**Matching a wanted elastic constant C12 within a set of crystals that contain indium**

We now ask which of 8 crystals that contain indium has an elastic constant C12 of 39 GPa, within 5 GPa. The elastic constant C12 is calculated with MACE-MPA-0+D3(BJ) in MACE, one candidate at a time.

The following table gives the formation energy for each candidate, as obtained in earlier calculations.

| candidate | structure | formation energy (eV/atom) |
|---|---|---|
| Y2Al2InN5 | R3m | −1.0654 |
| GaIn3Bi2As2 | P-4m2 | −0.0344 |
| Sc4Al2GaInO12 | R3 | −3.1389 |
| ScInO3 | R32 | −2.7620 |
| InS | P6_3/mmc | −0.6177 |
| AlInSe3 | R32 | −0.6270 |
| In5Sb2As3 | R3m | −0.1035 |
| InAgPt3O8 | R3m | −0.7758 |

The choice is guided by what earlier results show for crystals that contain indium. Within this group, a higher formation energy mostly comes with a lower elastic constant C12.

The first candidate is Sc4Al2GaInO12, and its elastic constant C12 comes out as 155 GPa. The result is above the target. We therefore choose a candidate with a higher formation energy, namely InAgPt3O8 at −0.7758 eV/atom, and obtain 122 GPa. We are above the target, and a crystal with a higher formation energy comes next: GaIn3Bi2As2, at −0.0344 eV/atom. Its result is 30 GPa. A linear estimate gives a formation energy of about −0.1069 eV/atom. Among the remaining candidates, In5Sb2As3 comes closest at −0.1035 eV/atom. It gives 38 GPa. This crystal is the one we were looking for, so the search ends here.